**Picking from films that contain bismuth by work function**

Which of these 12 films that contain bismuth reaches a work function of 4.471 eV within 0.070 eV? Running them in turn with PBEsol in VASP 6.6.1.

The table lists the mean nearest-neighbour distance for each candidate. These values come from earlier calculations.

| candidate | crystal structure | film | mean nearest-neighbour distance (Å) |
|---|---|---|---|
| PtBi2(100) | I4/mmm | 10.2 Å | 2.8078 |
| NaBi(110) | P4/mmm | 7.2 Å | 3.3731 |
| La2Bi(100) | I4/mmm | 4.6 Å | 3.2580 |
| LiLaBi2(100) | P4/nmm | 9.1 Å | 2.9247 |
| ZnInNiBi(11-20) | P3m1 | 4.3 Å | 2.5100 |
| Cu2SnBi(11-20) | P-6m2 | 4.2 Å | 2.5303 |
| Pd2PtBi3(11-20) | R-3c | 11.2 Å | 2.7819 |
| CaBi2(110) | Cmcm | 9.1 Å | 3.1502 |
| MgBi(11-20) | WC type | 9.1 Å | 3.0081 |
| MnBi(10-10) | NiAs type | 7.3 Å | 2.7422 |
| PtBi(10-10) | NiAs type | 3.8 Å | 2.7669 |
| GaNiIrBi(100) | Pmn2_1 | 3.9 Å | 2.4167 |

We pick using a trend seen before in films that contain bismuth. Those with a larger mean nearest-neighbour distance mostly have a smaller work function. The trend is not assumed beyond films that contain bismuth.

Started with MgBi(11-20). Got 3.724 eV.

Too low a result points to a smaller mean nearest-neighbour distance, and MnBi(10-10), at 2.7422 Å, is calculated next, yielding 4.427 eV.

This is the crystal we were looking for. The search ends.